r2SCAN calculations in VASP are used to find the pressure at which the density of Al4Sb3As (Cmmm) equals 5.75 g/cm³ to within 0.02 g/cm³. Runs are available at 0, 2, 4 and 6 GPa and at no other settings.

At 0 GPa, the starting point, the calculation yields 5.44 g/cm³.

The value obtained so far is too low. Since pressure raises the density, the next run uses 4 GPa, which gives 5.76 g/cm³. The result is close enough to the target of 5.75 g/cm³, and no further runs are needed.